The task is to find the strain along [100] under uniaxial stress that brings the band gap of SrTiO3 (I4/mcm) to 2.319 eV, within 0.003 eV. Calculations with r2SCAN+D3(BJ) in the unnamed code answer it. A relaxation with r2SCAN provides the crystal structures for these calculations. At present the workflow accepts just the settings -1, 0, +1 and +2 %.

We begin with a run at 0 %, which gives 2.311 eV. This is too low, and one run does not show which way to go, so we make a second run at +1 %. It gives 2.253 eV. The direction is wrong, so the next run is at -1 %, on the opposite side. It yields 2.319 eV. This falls within the tolerance, which completes the search in three runs.